## Finding the pressure that gives Ba4Zr3TiO12 (P4/mmm) a chosen band gap

At what pressure does the band gap of Ba4Zr3TiO12 (P4/mmm) reach 2.29 eV, to within 0.01 eV? We answer this with calculations using r2SCAN in VASP. Only the settings 0, 2, 4, 6 and 8 GPa are open to calculation, and no values in between can be tried.

At 0 GPa, the starting point, the result is 2.24 eV. An extreme setting was used first, and it produced a value below what we want. The search can only go one way from there. The next run, with 4 GPa, gives 2.30 eV. We have our answer: 4 GPa, giving 2.30 eV. It took two runs to get there.